The aim here is a mean nearest-neighbour distance of 2.8034 Å for NaF (rock salt), accurate to 0.0300 Å, and the setting to vary is the share of F replaced by Br. All runs use PBEsol in VASP. It is worth stating the constraint explicitly: the only settings available for runs are 0, 25, 50, 75 and 100 %.

The first calculation is done at 50 %. It gives 2.7204 Å. The value is below the target. With a single point the direction is not yet known, so a second run follows at 0 %. It gives 2.3142 Å. That moved away from the target. The next run is on the other side, at 100 %, and gives 2.9653 Å. A straight line through the last two runs reaches the target at about 75 %. The nearest available setting is 75 %, and it gives 2.8666 Å. Between the neighbouring settings 50 % and 75 % the result passes the target of 2.8034 Å, yet neither run falls within the tolerance. The best we have is 75 %, which gives 2.8666 Å. If we interpolate linearly, the target corresponds to about 64 %.